The goal is a crystal with an elastic constant C12 of 184.1 GPa. A deviation of up to 6.0 GPa is accepted. There are 16 crystals that contain gallium to choose from. We calculate them one by one with PET-OMat-S in UPET 0.3.1. For each candidate, the volume per atom is known from earlier work. The table collects these results.

```
candidate	structure	volume per atom (Å³)
Al2Ga3Sb2P3	R3m	24.379
ScAlGa2N4	P-42m	12.204
Al3GaS6	R3	17.832
Al2GaAsN2	I-4m2	14.450
Ga4FeIr3	Im-3m	13.768
Al2GaB2N5	R3m	9.010
Al3GaFeNi3	P4mm	12.020
YTiGa	P4/nmm	21.768
Ga4InSb4P	R3m	29.443
Ga2BSbAs2	P3m1	21.950
YAl2Ga4AsN8	I-4m2	12.742
GaCu4AsO8	I-4m2	11.604
V2GaC	R3m	12.004
Nb8GaNi2Si	P422	16.433
SrLiGaP2	I-4m2	20.049
BaZrGa2O6	P4/mmm	11.757
```

For crystals that contain gallium, a larger volume per atom mostly goes with a lower elastic constant C12. The search uses this trend to pick candidates.

For Al2Ga3Sb2P3, the first candidate, the elastic constant C12 is 34.0 GPa. The result is too low. We turn to a smaller volume per atom and choose GaCu4AsO8 (11.604 Å³). It yields 108.5 GPa. Too low. The next candidate should have a smaller volume per atom. Al2GaB2N5, at 9.010 Å³, gives 187.2 GPa. Al2GaB2N5 gives 187.2 GPa, which meets the target of 184.1 GPa.